### Tuning the mean nearest-neighbour distance of BaMnSb2 (I4/mmm) by biaxial strain in the (001) plane

At what biaxial strain in the (001) plane does the mean nearest-neighbour distance of BaMnSb2 (I4/mmm) reach 3.0543 Å, within 0.0020 Å? To be settled by PET-OMat-S calculations in UPET 0.3.1. Calculations are limited to the settings -1, -0.5, 0, +0.5 and +1 %.

Starting at 0 % gives 3.0452 Å. The result is too low, and stretching a crystal usually moves its atoms apart. Moved to +1 % accordingly, which gives 3.0613 Å. The last two runs, joined by a straight line, meet the target at roughly +0.57 %. Using +0.5 %, the nearest available, gives 3.0538 Å. That meets the target of 3.0543 Å within tolerance. No further runs needed.